The volume per atom of Si9Ge3N16 (P1) depends on the biaxial strain in the (100) plane. Target: 11.14 Å³, tolerance 0.02 Å³. Each run is a PBE calculation in the unnamed plane-wave code. Results can be obtained only for -1.5, -1, -0.5 and 0 %.

The first run is at 0 %. It gives 11.19 Å³.

It is known that stretching a crystal usually gives it more volume. The value is too high, so -0.5 % is the next setting. It gives 11.11 Å³. No setting meets the tolerance. The target 11.14 Å³ lies between the results for -0.5 % and 0 %, two neighbouring settings. Neither is close enough. The nearest is -0.5 %, with 11.11 Å³. A straight line between the two results reaches the target at about -0.31 %.